# Screening films that contain chlorine for a target electron affinity

Target: an electron affinity of 2.03 eV, within 0.10 eV. Candidates: 10 films that contain chlorine. Method: HSE06@PBE in GPAW, one candidate at a time. Before these calculations, all structures had been relaxed with r2SCAN.

Below is the band gap for each candidate. These values come from earlier calculations.

| candidate | crystal structure | film | band gap (eV) |
|---|---|---|---|
| CsGeBr2Cl(010) | Cm | 16.0 Å | 3.05 |
| BaCl2(111) | fluorite | 8.4 Å | 6.61 |
| AgCl(001) | – | 11 Å, Ag at the surface | 2.58 |
| CdHClO(11-20) | P6_3mc | 9.1 Å | 4.40 |
| PbCl2(010) | Pnma | 6.7 Å | 3.73 |
| NaAgCl2(001) | – | 11 Å, Na at the surface | 3.24 |
| Li2HCl(11-20) | R-3m | 11.6 Å | 4.61 |
| CsGeCl3(11-20) | R3m | 3.9 Å | 4.35 |
| Cs2NaInCl6(110) | Fm-3m | 7.4 Å | 4.63 |
| SrCl2(100) | Pnnm | 6.6 Å | 6.41 |

Earlier results for films that contain chlorine show that those with a larger band gap mostly have a smaller electron affinity. This guides the choice. Candidate 1 is CsGeBr2Cl(010), with a result of 2.99 eV. Too high. We pick a candidate with a larger band gap, CsGeCl3(11-20) (4.35 eV). The result is 1.97 eV. This crystal meets the target of 2.03 eV. The search ends here.